### Choosing among films with (110) faces by their ionisation energies

Among 8 films with (110) faces, we look for one with an ionisation energy within 0.08 eV of 6.13 eV. Calculations with HSE06@PBE in GPAW are run for one candidate at a time. Before these calculations, the structures had been relaxed with PBEsol.

Earlier calculations give the band gap of each candidate, as listed in the table below.

```
candidate,crystal structure,film,band gap (eV)
CdGeP2(110),I-42d,6.1 Å,1.18
GaAlN2(110),P4/mmm,4.1 Å,2.12
Ca3BN3(110),P4/mmm,5.0 Å,1.84
InAlN2(110),P4/mmm,8.8 Å,1.49
Cs2RbI3(110),I4/mmm,11.3 Å,4.84
MgSe(110),zinc blende,6.3 Å,3.54
AlN(110),zinc blende,4.6 Å,2.83
RbCl(110),CsCl type,8.2 Å,5.45
```

In films with (110) faces, as earlier results show, the ionisation energy is mostly higher where the band gap is larger. This points to which candidate to take.

First, CdGeP2(110) is calculated. The result is 5.85 eV.

The value falls short of the target, which points to a crystal with a larger band gap. InAlN2(110) has 1.49 eV, and its calculation gives 4.49 eV.

The rule of thumb fails for InAlN2(110), whose result moved away from the target. So the band gap is not the whole story. We continue the search. To bring the value up, we pick a crystal whose band gap is larger: Cs2RbI3(110), at 4.84 eV. The result is 6.14 eV.

The search is therefore complete after three runs, and this crystal is the answer.